# Dependence of the mean nearest-neighbour distance of Pb4TeSeS2 (P2/m) on biaxial strain in the (001) plane

Calculations with optB88-vdW in SIESTA were used to find the biaxial strain in the (001) plane at which Pb4TeSeS2 (P2/m) has a mean nearest-neighbour distance of 3.044 Å, within 0.001 Å. The accessible settings are restricted to -1.5, -1, -0.5 and 0 %.

The starting point was 0 %, which gave 3.060 Å.

So far the result is too high. It is known that stretching a crystal usually moves its atoms apart. The search therefore moves to −1 %. There the value is 3.050 Å.

A linear estimate from the last two runs places the target near −1.60 %. We used the nearest available setting, −1.5 %, and obtained 3.044 Å.

This meets the tolerance. In total, the search required three runs.